This search aims to identify, among 10 crystals of space group Pmmm that contain tin, one whose mean nearest-neighbour distance equals 2.61 Å within 0.01 Å. The mean nearest-neighbour distance of each candidate is computed individually with HSE06 in the unnamed code. The following table lists the candidates with their previously known mean atomic mass.

```
candidate	mean atomic mass (u)
NiCuPdSn	86.8
NiAgPd4Sn2	103.7
Ni2CuSn	74.9
NiCuPd4Sn2	98.2
Co2Cu2AgAuSn2	98.4
NiAuPd4Sn2	114.8
CoNiPd4Sn2	97.6
CuPd2Sn	98.8
Ni5Cu4Pd3Sn4	83.9
Ni7Cu4PdSn4	77.9
```

In earlier results for crystals of space group Pmmm that contain tin, the mean nearest-neighbour distances and mean atomic masses mostly rise together: a higher mean atomic mass goes with a larger mean nearest-neighbour distance. The search draws on this.

The first calculation concerns CoNiPd4Sn2. Its mean nearest-neighbour distance comes out at 2.74 Å. To bring the result down, a candidate with a lower mean atomic mass is needed. The next calculation is for Ni7Cu4PdSn4, with a mean atomic mass of 77.9 u, and gives 2.61 Å. With this result inside the tolerance, the search identifies this crystal as the one sought.